# Searching point defects in crystals that contain copper for a chosen change in volume per atom

Using PET-MAD-S 1.6+D3(BJ) in UPET, we will calculate the change in volume per atom of 13 point defects in crystals that contain copper one by one until we find one at 2.4 %, allowing a deviation of 0.2 %. Here is the distance to the site's neighbours of every candidate, taken from earlier calculations:

```json
[
  {"candidate": "ZnCu2GeSe2S2", "crystal structure": "Pmn2_1", "defect": "25% I", "mean distance to neighbours (Å)": 2.76},
  {"candidate": "GaInCu2Se4", "crystal structure": "I-4", "defect": "Sn-doped, cell of 32 atoms", "mean distance to neighbours (Å)": 2.61},
  {"candidate": "Cu3PSe4", "crystal structure": "I-42m", "defect": "As-doped, cell of 32 atoms", "mean distance to neighbours (Å)": 2.42},
  {"candidate": "InCuGeS4", "crystal structure": "I-4", "defect": "Si-doped, cell of 35 atoms", "mean distance to neighbours (Å)": 2.16},
  {"candidate": "InCuTe2", "crystal structure": "I-42d", "defect": "Cd-doped, cell of 32 atoms", "mean distance to neighbours (Å)": 2.80},
  {"candidate": "CuBiSCl2", "crystal structure": "Cmcm", "defect": "16.7% Zn", "mean distance to neighbours (Å)": 2.34},
  {"candidate": "LiCu3I4", "crystal structure": "P-43m", "defect": "Se-doped, cell of 32 atoms", "mean distance to neighbours (Å)": 2.34},
  {"candidate": "CuInS2", "crystal structure": "I-42d", "defect": "P-doped, cell of 32 atoms", "mean distance to neighbours (Å)": 2.34},
  {"candidate": "Cu2ZnSnS4", "crystal structure": "I-4", "defect": "Cd-doped, cell of 32 atoms", "mean distance to neighbours (Å)": 2.51},
  {"candidate": "CuAuO", "crystal structure": "Cmme", "defect": "Pb-doped, cell of 24 atoms", "mean distance to neighbours (Å)": 2.39},
  {"candidate": "GaCuTe2", "crystal structure": "I-42d", "defect": "Ge-doped, cell of 32 atoms", "mean distance to neighbours (Å)": 2.68},
  {"candidate": "CdCu2SnSe4", "crystal structure": "I-42m", "defect": "P-doped, cell of 32 atoms", "mean distance to neighbours (Å)": 2.35},
  {"candidate": "In3CuP2Te2", "crystal structure": "P-4m2", "defect": "Ge-doped, cell of 32 atoms", "mean distance to neighbours (Å)": 2.56}
]
```

Here a trend helps: among point defects in crystals that contain copper, a larger distance to the site's neighbours mostly goes with a larger change in volume per atom, according to earlier results. This guides which candidate to try next. The first candidate is P-doped CuInS2, and its change in volume per atom comes out as 0.2 %. This is too low, so a crystal with a larger distance to the site's neighbours is taken next: Ge-doped In3CuP2Te2, with 2.56 Å. It gives 0.7 %. Because the result is too low, we choose Ge-doped GaCuTe2, whose distance to the site's neighbours of 2.68 Å is larger. Its result is 0.5 %. This time the rule of thumb did not hold: Ge-doped GaCuTe2 took us further from the target. Clearly the distance to the site's neighbours is not the only factor, so we go on. Because the result is too low, we choose Cd-doped InCuTe2, whose distance to the site's neighbours of 2.80 Å is larger. Its result is 2.3 %. This is the crystal we were looking for, so the search is finished.